Finding a crystal with a target maximum zone-centre phonon frequency without LO shift among crystals of space group Cm that contain arsenic

Candidate by candidate, PET-OMat-S+D3(BJ) calculations in UPET test 10 crystals of space group Cm that contain arsenic for a maximum zone-centre phonon frequency without LO shift within 5.00 cm⁻¹ of 363.65 cm⁻¹.

From earlier calculations, the bulk modulus of each candidate is known. The values are as follows.

| candidate | bulk modulus (GPa) |
|---|---|
| AlGa4As5 | 68 |
| In5As4P | 56 |
| AlGa4As4P | 70 |
| Al2AsP | 81 |
| Ga2In2Sb3As | 48 |
| Al5As4P | 75 |
| Al4GaSb4As | 57 |
| Ga5As4P | 68 |
| As4Se3S3 | 30 |
| Al2In4SbAs5 | 55 |

Among crystals of space group Cm that contain arsenic, a higher bulk modulus mostly goes with a higher maximum zone-centre phonon frequency without LO shift, according to earlier results. The search uses this to pick its next candidate.

We begin with In5As4P, which gives 304.59 cm⁻¹.

To raise the value, we try AlGa4As4P, with a bulk modulus of 70 GPa, which is higher. It returns 369.21 cm⁻¹.

That is too high, so we pick a crystal with a lower bulk modulus: AlGa4As5, with 68 GPa. It gives 363.77 cm⁻¹.

This crystal fits the target, and the search finishes after three runs.